This memo describes a search for the biaxial strain in the (11-20) plane at which In3BiO6 (R3) has a density of 7.754 g/cm³, with a tolerance of 0.020 g/cm³. The calculations use MACE-MPA-0 in MACE. Calculations are available only at the following settings: -2, -1, 0, +1 and +2 %.

The search begins at 0 %, which gives 7.660 g/cm³. At this stage the result is too low. It is known that stretching a crystal usually lowers its density. The search therefore moves to -2 %, where the value is 7.826 g/cm³. From a straight line through the previous two points, the target should be reached at roughly -1.1 %. The next run, at -1 %, gives 7.741 g/cm³. This meets the tolerance, and the search is complete after three runs.